### Tuning the minimum direct gap of CdS (P6_3mc) by biaxial strain in the (10-10) plane

At which biaxial strain in the (10-10) plane does the minimum direct gap of CdS (P6_3mc) reach 0.988 eV, within 0.007 eV? PBEsol calculations in GPAW are used to find out. Runs are restricted to 0, +0.5, +1 and +1.5 %, with no intermediate settings possible.

We start at 0 % and obtain 1.004 eV.

Too high a value from the first run, made at the outermost setting, leaves one side to search. Running +1 % next yields 0.934 eV.

The target sits between the results for 0 % and +1 %. The intermediate setting +0.5 % gives 0.969 eV.

No available setting reaches the target of 0.988 eV within the tolerance. The target lies between the results at the neighbouring settings 0 % and +0.5 %, but neither is close enough. The closest is 0 %, with 1.004 eV. A straight line between the two results reaches 0.988 eV at about +0.23 %.